The task is set for Mg3BN3 (P4/mmm). At which biaxial strain in the (001) plane does its band gap come to 0.38 eV, within 0.02 eV? Calculations with LDA in Quantum ESPRESSO are used to answer this. Runs are possible only at -2, -1, 0 and +1 %.

The starting point is 0 %. There, 0.28 eV is found. Too low a value is obtained. One run does not show the direction. A second run is therefore made at -2 %, with 0.49 eV. The target is placed at about -1.0 % by a straight line through the last two runs. The run at -1 %, the nearest setting, gives 0.39 eV. The target of 0.38 eV is therefore reached within the tolerance. The search stops here.

The runs are collected in the table below. They are given in the order in which they were carried out.

```
strain (%)  band gap (eV)
0                    0.28
-2                   0.49
-1                   0.39
```